# Which strain along [001] under uniaxial stress brings the uniaxial stress of LaPdRuSn2 (I-4m2) to a set value

For LaPdRuSn2 (I-4m2), the uniaxial stress is to be brought to 0.843 GPa, within 0.100 GPa, by choosing the strain along [001] under uniaxial stress. Calculations with PET-OMAD-S in UPET 0.3.1 at different settings settle the question. Calculations are available only at -1.6, -0.8, +0.8 and +1.6 %, so the answer has to be chosen from among these settings.

We begin at −0.8 % and obtain −0.596 GPa. The result up to now is too low. It is known that more stretching needs more tensile stress, so the setting should be changed in that sense, and we therefore try +0.8 %, obtaining 0.806 GPa. With this result inside the tolerance, the search is finished.